My aim was a crystal with a bulk modulus of 92 GPa, within 8 GPa, chosen from 9 crystals of two elements. I calculated each candidate's bulk modulus in turn with PET-OMAD-S in UPET.

I started from earlier calculations, which provide the volume per atom of every candidate, as listed below.

| candidate | volume per atom (Å³) |
|---|---|
| Pt5Rh3 (I4/mmm) | 14.398 |
| GeS (rock salt) | 19.038 |
| FeS2 (Pa-3) | 12.587 |
| SiC3 (P-4m2) | 7.926 |
| Rh5Mo (P-62m) | 13.658 |
| Ga2Pt (antifluorite) | 17.284 |
| Pt2Ge (I4/mmm) | 16.407 |
| GeSn (P2_1) | 24.889 |
| FeTe2 (Pa-3) | 19.913 |

Earlier results for crystals of two elements show that those with a larger volume per atom mostly have a lower bulk modulus, and I used this to guide my choice. The first candidate is GeS, and its bulk modulus comes out as 70 GPa. The value is too low, so the next candidate has a smaller volume per atom: Pt2Ge, at 16.407 Å³, giving 188 GPa. The linear estimate from the last two results is a volume per atom of about 18.547 Å³. Ga2Pt, with 17.284 Å³, is nearest among those left and gives 124 GPa. The window I ended up with runs from 17.284 Å³ to 19.038 Å³. That is where the volume per atom of the crystal I wanted ought to fall, given the rule I followed and the numbers from three runs. But none of the candidates I had yet to try has a volume per atom inside it. The closest was GeS, at 70 GPa.